Goal: the biaxial strain in the (001) plane at which the density of Ga2InAs3 (I-4m2) reaches 5.485 g/cm³, within 0.007 g/cm³. Calculations with GFN1-xTB in tblite answer this. Only the settings -1.6, -0.8, 0, +0.8 and +1.6 % are available for runs.

At 0 %, the first run gives 5.406 g/cm³.

So far the result is too low, and stretching a crystal usually lowers its density. The search therefore moves to −0.8 %, giving 5.443 g/cm³.

A linear estimate from the last two runs puts the target near −1.71 %. We run at −1.6 %, the closest available setting, and get 5.481 g/cm³.

The result meets the target of 5.485 g/cm³ within tolerance, and the search is complete.

Runs to date, in order of execution:

| strain (%) | density (g/cm³) |
|---|---|
| 0 | 5.406 |
| −0.8 | 5.443 |
| −1.6 | 5.481 |